This search aims to find the biaxial strain in the (11-20) plane at which GeSnTeSe (R3m) attains a minimum direct gap of 1.137 eV, to within 0.007 eV, using PBE0@PBE calculations in GPAW 26.7.0. All structures had previously been relaxed with PBE, a different method from the one used for the properties. Runs were possible at -1, -0.5, 0, +0.5 and +1 % and at no other settings, which limits the question to these points.

At 0 %, the initial run gives 1.092 eV.

The value is too low. Because one run cannot indicate the direction, a second one at -1 % is needed, and it gives 0.990 eV.

Drawing a straight line through the last two results places the target near +0.44 %. The run at +0.5 %, the nearest possible setting, gives 1.115 eV.

The last step went the right way but not far enough, so the next run is at +1 %, further on. It gives 1.135 eV.

The result falls within the tolerance, which ends the search after four runs.